The question is at which pressure the density of Zr5CN4 (R-3m) reaches 7.405 g/cm³, within 0.008 g/cm³. I answered it with PBEsol calculations in VASP 6.6.1. The choice is limited to 0, 2, 4 and 6 GPa, so any answer has to be one of those.

The run at 0 GPa is the starting point, and it yields 7.247 g/cm³. The value so far is too low. Since pressure raises the density, the next setting to try is 4 GPa, and that gives 7.356 g/cm³. From the last two results, a straight line hits the target at roughly 5.8 GPa. The nearest setting, 6 GPa, gives 7.408 g/cm³. 6 GPa is the answer, with 7.408 g/cm³, reached in three runs.